A crystal with a target change in volume per atom among point defects in crystals that contain carbon

A change in volume per atom of -8.19 %, within 0.30 %, is the target. The 9 candidates are point defects in crystals that contain carbon, and each is calculated individually with r2SCAN in GPAW. For each candidate, the distance to the site's neighbours is available from earlier calculations. The table that follows gives these values.

\begin{tabular}{lrrr}
\hline
candidate & crystal structure & defect & mean distance to neighbours (Å) \\
\hline
Si6GeC5 & Pmm2 & 10\% B & 1.969 \\
Si5C & P-6m2 & 10\% B & 1.662 \\
NbWC2 & P-6m2 & Se-doped, cell of 32 atoms & 2.513 \\
Zr2AlC & P6\_3/mmc & 25\% B & 2.347 \\
HfTiCN & P4mm & 25\% Zr & 2.258 \\
SiPbC2 & P3m1 & 25\% Ga & 2.056 \\
TaNb3C2N2 & Pmm2 & 25\% O & 2.277 \\
Ti2TaAlC2 & P6\_3mc & 25\% Nb & 2.146 \\
ZrC & rock salt & 25\% Ta & 2.319 \\
\hline
\end{tabular}

Within point defects in crystals that contain carbon, earlier results show a trend. Those whose distance to the site's neighbours is larger mostly have a change in volume per atom that is larger. This trend guides which candidate is taken next.

1. The first candidate, Ti2TaAlC2 with 25% Nb, gives 0.13 %.
2. Since the result lies above the target, a crystal with a smaller distance to the site's neighbours is taken next: Si5C with 10% B, at 1.662 Å, which gives -8.18 %.

This crystal is therefore the one that was sought.